Our target is a formation energy of −0.85 eV/atom, within 0.06 eV/atom, among 14 crystals of space group Pm. Candidates are calculated one at a time with PET-MAD-S 1.6 in UPET 0.3.1. The following table collects the volume per atom for each candidate, as obtained in earlier calculations.

| candidate | volume per atom (Å³) |
|---|---|
| GaAuAsP | 21.854 |
| Cd10Te8SeS | 33.502 |
| ZrSi3Ge2N8 | 12.133 |
| Y2ScAl2In3N8 | 11.809 |
| Al5InN6 | 11.231 |
| Si4GeC | 16.525 |
| ZrIr3Si3Ge | 15.744 |
| Ti3Si3N8 | 11.945 |
| Y2Sc3InN6 | 14.857 |
| Al6Cu3Pt | 14.969 |
| Si3GeSn2P8 | 22.732 |
| Zr3HfSi2Ge2 | 18.039 |
| PdPtIr2Si4 | 14.530 |
| Si4GeSn3 | 25.803 |

In earlier results for crystals of space group Pm, candidates with a larger volume per atom mostly also had a higher formation energy, so we let the volume per atom steer the search. The first candidate is Si4GeSn3, with a formation energy of 0.13 eV/atom. Since the value is too high, the next candidate should have a smaller volume per atom. We chose Si4GeC, with 16.525 Å³, and found 0.48 eV/atom. The rule of thumb fails for Si4GeC, whose result moved away from the target. The volume per atom is clearly not all that counts, but we keep going. To bring the result down, we pick a crystal with a smaller volume per atom, namely Al5InN6 (11.231 Å³), and obtain −1.33 eV/atom. Drawing a straight line through the last two points, we expect the target at a volume per atom of roughly 12.635 Å³. ZrSi3Ge2N8, at 12.133 Å³, is the nearest of those remaining and gives −0.88 eV/atom. The result falls within the tolerance, so this is the crystal the search was after.